Search among 11 crystals that contain selenium for a bulk modulus of 80 GPa, within 1 GPa. Each bulk modulus is calculated separately, with Stillinger-Weber in LAMMPS 22 Jul 2025.

Earlier calculations give the mean nearest-neighbour distance of each candidate:

```
candidate     structure  mean nearest-neighbour distance (Å)
Zn3Cd2Se4S          R3m                                2.456
Zn5Te4Se           Imm2                                2.568
ZnCd5SeS5            Cm                                2.478
Zn6TeSe4S          P3m1                                2.451
ZnCd3SeS3          Pmm2                                2.458
Cd6TeSeS4            R3                                2.557
Cd6Te3Se2S           Pm                                2.640
ZnCd7TeSe3S4         Pm                                2.526
HgCdSe2          Pmn2_1                                2.623
Zn3CdTe2Se2        P3m1                                2.552
ZnCd6HgSe8           P1                                2.571
```

Earlier results for crystals that contain selenium show a trend. Those with a larger mean nearest-neighbour distance mostly have a lower bulk modulus. This guides the choice.

Zn3Cd2Se4S is calculated first. It gives 64 GPa.

Too low. Next comes a crystal with a smaller mean nearest-neighbour distance, Zn6TeSe4S (2.451 Å). Result: 80 GPa.

The result is within the tolerance. The search ends with this crystal.